Which of 12 crystals of space group Imm2 has an estimated Vickers hardness of 5.78 GPa, within 0.30 GPa? We answer this by calculating the estimated Vickers hardness with PBE in VASP 6.6.1, one candidate after the other.

We start from the volume per atom of the candidates, taken from earlier calculations and collected in the table below.

```
candidate     volume per atom (Å³)
B3SbAs2                      15.36
Ga2InP3                      22.59
Al3PN2                       13.33
Al4GaAs2P3                   21.90
In5AsP4                      27.04
GaIn2As2P                    26.46
Al2In3Sb3As2                 31.09
Al3SbAs2                     25.62
AlGaInP3                     22.59
Ga2InAs2P                    24.54
Al2GaAsN2                    14.09
Al3SbAsP                     24.64
```

The search is guided by a trend seen in earlier results for crystals of space group Imm2. Those with a larger volume per atom mostly have a lower estimated Vickers hardness.

The first candidate is In5AsP4, and its estimated Vickers hardness comes out as 4.55 GPa.

The target lies above this result, so the search continues with Al3SbAs2, which has a smaller volume per atom of 25.62 Å³. It yields 5.35 GPa.

From a straight line through the last two points, the target should lie near a volume per atom of 24.86 Å³. Among the remaining candidates, Al3SbAsP (24.64 Å³) is closest, and it yields 5.60 GPa.

This crystal therefore meets the target of 5.78 GPa, and the search is complete after three runs.